Screening crystals that contain lithium by effective electron mass

The task: among 13 crystals that contain lithium, find one with an effective electron mass of 0.12 mₑ, within 0.02 mₑ. Each candidate is calculated in turn with PBE+D3(BJ) in CP2K 2026.2. Each candidate has a known minimum direct gap. These values come from earlier calculations and are listed below.

| candidate | structure | minimum direct gap (eV) |
|---|---|---|
| LiAlSe2 | R3m | 0.838 |
| Li2MgGeO4 | C2/m | 3.266 |
| LiAlH2CO5 | Imma | 5.133 |
| LiSbO2 | R-3m | 1.100 |
| LiAgS | half-Heusler | 0.597 |
| Li2HClO | Pnma | 5.216 |
| LiAlS2 | R3m | 1.664 |
| LiAlTe2 | R3m | 0.358 |
| Li2HIO | Pnma | 4.435 |
| Li7AgO4 | P-43m | 2.645 |
| Li3SI | R3 | 3.664 |
| K3LiGe4 | Pnma | 1.115 |
| NaLi7O4 | P-43m | 4.663 |

The choice is guided by earlier results. In crystals that contain lithium, a larger minimum direct gap mostly comes with a larger effective electron mass.

For LiAlS2, the first candidate, the calculation gives 0.28 mₑ. Above target, so the search turns to a smaller minimum direct gap. K3LiGe4 has 1.115 eV and gives 0.39 mₑ. K3LiGe4 did not follow the trend. Its result lies further from the target. Clearly minimum direct gap is only part of the picture. The search goes on. Since the value is too high, a candidate with a smaller minimum direct gap follows, namely LiAgS with 0.597 eV. The calculation gives 0.13 mₑ. That is close enough to 0.12 mₑ. The search ends after three runs.